# Minimum direct gap of Hf4Se3S5 (single layer) as a function of biaxial strain in its plane

The biaxial strain in its plane at which the minimum direct gap of Hf4Se3S5 (single layer) reaches 0.889 eV, within 0.030 eV, is sought by calculations with PBEsol in GPAW 26.7.0. Only the settings -2.4, -1.2, 0, +1.2 and +2.4 % are available for runs.

A first run is made at 0 % and gives 0.607 eV. The value falls short of the target. Since the direction is not known from a single run, a second run is made at +2.4 %, giving 0.907 eV. The target of 0.889 eV is thereby met within the tolerance. No further runs are needed. For exactly 0.889 eV, interpolation between the runs indicates a setting of about +2.26 %.